Question: which of 8 crystals of space group P2/m has an effective hole mass of 1.6 mₑ, within 0.1 mₑ? The effective hole mass is calculated with PBEsol in VASP, one candidate at a time. The table lists the band gap of each candidate. The values come from earlier calculations.

```json
[
  {"candidate": "ZrHf3Sn4S16", "band gap (eV)": 0.341},
  {"candidate": "Ti3SiO8", "band gap (eV)": 1.473},
  {"candidate": "ScGaInBN4", "band gap (eV)": 1.336},
  {"candidate": "LaScO3", "band gap (eV)": 2.774},
  {"candidate": "BaCaMg4Bi4", "band gap (eV)": 0.414},
  {"candidate": "HfTi3O8", "band gap (eV)": 1.977},
  {"candidate": "LuSc2InN4", "band gap (eV)": 0.602},
  {"candidate": "LuYO3", "band gap (eV)": 3.958}
]
```

Earlier results for crystals of space group P2/m show a trend. Those with a larger band gap mostly have a larger effective hole mass. This guides the choice.

ScGaInBN4 is calculated first. It gives 0.7 mₑ.

The value falls short. The choice moves to a larger band gap: LaScO3, at 2.774 eV. It gives 1.6 mₑ.

The result is within the tolerance. The search ends with this crystal.